The question here is at which share of Cu replaced by Ag the lattice parameter b of Cu3AsS4 (I-42m) reaches 7.4976 Å, within 0.0300 Å. We answer it with PBEsol calculations in VASP 6.6.1. The available settings are limited to 0, 33.3, 66.7, 83.3 and 100 %.

The first run, at 0 %, gives 7.3971 Å. The first run already used a setting at one end of the range, and its result came out too low. That leaves only the settings on one side, so the next run uses 66.7 %, which gives 7.9080 Å. At 0 % we are on one side of the target and at 66.7 % on the other. A run at 33.3 %, between the two, gives 7.5185 Å. The result falls within the tolerance, so the search is finished after three runs. By interpolation between the runs, the setting for exactly 7.4976 Å is close to 27.6 %.